The aim is the pressure at which Si7Ge3 (Imm2) has a lattice parameter c of 27.0200 Å (tolerance 0.0300 Å). Runs were done with Tersoff in LAMMPS 22 Jul 2025. The setting can only take the values 0, 2, 4 and 6 GPa.

A first run at 6 GPa yields 26.8656 Å. Current result: too low. Pressure usually shortens the lattice parameters, so the correction points one way, and 2 GPa is the next run. It gives 27.2093 Å. Fitting a line through the last two results puts the target near 4.2 GPa. I ran the nearest setting, 4 GPa: 27.0306 Å. That is within the tolerance of the target, so the search stops here after three runs.